The target was a minimum optical phonon frequency of 274.8 cm⁻¹, within 4.0 cm⁻¹. The candidates were 14 crystals of space group Pmm2. I calculated one at a time, with PET-OMat-S in UPET 0.3.1. These are the bulk moduli from earlier calculations, one per candidate.

| candidate | bulk modulus (GPa) |
|---|---|
| GaInAsP | 59.1 |
| Fe3Ni5 | 171.9 |
| ScHf2V | 78.0 |
| GaInBiAs | 39.6 |
| CoMoSiGe | 178.5 |
| VWO5 | 157.1 |
| Ge7Pb | 49.6 |
| TaNbPtRu5 | 255.8 |
| VCrN2 | 380.6 |
| AlGaInSb3 | 42.0 |
| TaWMo2P4 | 210.8 |
| Cu5PdSn2 | 109.4 |
| CoCu5AgPt | 147.3 |
| Co2NiRh | 154.2 |

I chose by bulk modulus. In earlier results for crystals of space group Pmm2, crystals with a higher bulk modulus mostly have a higher minimum optical phonon frequency.

ScHf2V came first, with a result of 55.8 cm⁻¹.

The result was below the target. So I went to a higher bulk modulus and chose VCrN2 (380.6 GPa). That gave 277.2 cm⁻¹.

This one fits, so I stopped here.